**Among crystals that contain molybdenum: a crystal with a specified formation energy**

This brief searches 11 crystals that contain molybdenum for a formation energy of -0.3948 eV/atom within 0.0400 eV/atom. Candidates are calculated one by one with LDA in GPAW. Below is the mean nearest-neighbour distance of each candidate, taken from earlier calculations.

```
candidate            mean nearest-neighbour distance (Å)
Mo2SeS3 (P-3m1)                                    2.399
CrMoN2 (P3m1)                                      2.049
WMoSi3Ge (P4mm)                                    2.584
MoPbO4 (I4_1/a)                                    1.885
MoSi2 (I4/mmm)                                     2.573
Al3Mo4 (P6/mmm)                                    2.529
MoP (WC type)                                      2.425
MoTeS (P-3m1)                                      2.490
Ti4TaNbAl9Mo (Pmmm)                                2.754
WMo3 (Cmmm)                                        2.694
NbMo3 (Cmmm)                                       2.684
```

In crystals that contain molybdenum, as earlier results show, a higher formation energy mostly accompanies a larger mean nearest-neighbour distance. The search uses this as a guide.

The first candidate is MoSi2, with a formation energy of -0.5777 eV/atom. The result falls short, so a larger mean nearest-neighbour distance is tried: WMo3, at 2.694 Å, gives 0.0014 eV/atom. By a linear estimate, the target corresponds to a mean nearest-neighbour distance of about 2.611 Å. Of the remaining candidates, WMoSi3Ge is closest at 2.584 Å. Its result is -0.4056 eV/atom. The result for WMoSi3Ge, -0.4056 eV/atom, meets the target of -0.3948 eV/atom.